# A wanted minimum direct gap among crystals that contain selenium

For 11 crystals that contain selenium, a minimum direct gap of 1.390 eV is sought, within 0.030 eV. One candidate at a time is calculated, using r2SCAN+D3(BJ) in GPAW 26.7.0. The table below gives the known mean atomic mass of every candidate.

```
candidate     structure  mean atomic mass (u)
HfSeS               R3m                  96.5
WMoSe4            P-3m1                  99.3
Al2TeSe           P-6m2                  65.1
ZrHf2Se5S            Cm                  97.2
WSe3             P4/mbm                 105.2
Cd2TeSe             R3m                 107.8
W2Mo2TeSe7           Pm                 103.3
ZnSe        zinc blende                  72.2
Ga4Te3Se             Pm                  92.6
Sn4SeS7            P3m1                  64.9
AuSbP2Se6            C2                  85.5
```

Among crystals that contain selenium, a higher mean atomic mass has mostly been found together with a smaller minimum direct gap. The choice of candidates is guided by this.

First, HfSeS is calculated. The result is 1.276 eV.

Too low a value is found. Next comes Ga4Te3Se, whose mean atomic mass is lower, at 92.6 u. The result is 0.892 eV.

For Ga4Te3Se, the value moved the wrong way. The mean atomic mass is therefore not the only factor. The search goes on. Being too low, the last result points to a lower mean atomic mass. ZnSe, with 72.2 u, is calculated next and gives 1.971 eV.

The last two results are joined by a straight line. It meets the target near a mean atomic mass of 83.2 u. So AuSbP2Se6 is taken, at 85.5 u, and gives 1.398 eV.

This is the crystal that was looked for, and the search ends.